My target is a lattice parameter a of 3.1600 Å for Zr2HfNb2N5 (I4mm), with a tolerance of 0.0030 Å. I vary the pressure and calculate each setting with PBEsol in VASP. Runs are possible only at 0, 5, 10 and 20 GPa, so the answer has to come from these settings.

My first calculation was at 20 GPa. The result is 3.0979 Å. The value so far was too low. Since pressure usually shortens the lattice parameters, I moved to 5 GPa, on the side this points to, and obtained 3.1422 Å. Fitting a line to the last two runs puts the target at about −1.0 GPa, so I went to 0 GPa as the nearest setting. It gives 3.1588 Å. This is within the tolerance, so I stopped the search after three runs.